Among 8 crystals that contain gallium, we look for one with a bulk modulus of 157.8 GPa, within 5.0 GPa, calculating each candidate separately with PET-MAD-S 1.6 in UPET 0.3.1. For each candidate, the volume per atom is already available from earlier calculations.

| candidate | structure | volume per atom (Å³) |
|---|---|---|
| AlGa4P4N | Cm | 18.15 |
| AlGaBi2 | P-4m2 | 32.25 |
| Ga2In3N5 | Imm2 | 13.78 |
| GaB4N5 | R3m | 6.90 |
| YAlGa2N4 | Cm | 12.73 |
| Y6ZnGaC2 | Fm-3m | 22.97 |
| GaB3P4 | Cm | 13.52 |
| AlGaIn2Sb4 | Pmm2 | 32.02 |

Earlier results for crystals that contain gallium show that those with a larger volume per atom mostly have a lower bulk modulus. This guides the choice of candidates.

The search begins with AlGaIn2Sb4. Its bulk modulus is 45.1 GPa. This is too low, so a crystal with a smaller volume per atom is tried next: AlGa4P4N, whose volume per atom is 18.15 Å³. It gives 90.8 GPa. Too low. A smaller volume per atom should help, so GaB3P4 (13.52 Å³) comes next and yields 138.7 GPa. A linear estimate based on the last two results points to a volume per atom of about 11.67 Å³, and YAlGa2N4, the nearest remaining candidate at 12.73 Å³, yields 161.0 GPa. The result is close enough to 157.8 GPa, so this crystal is the one the search was looking for.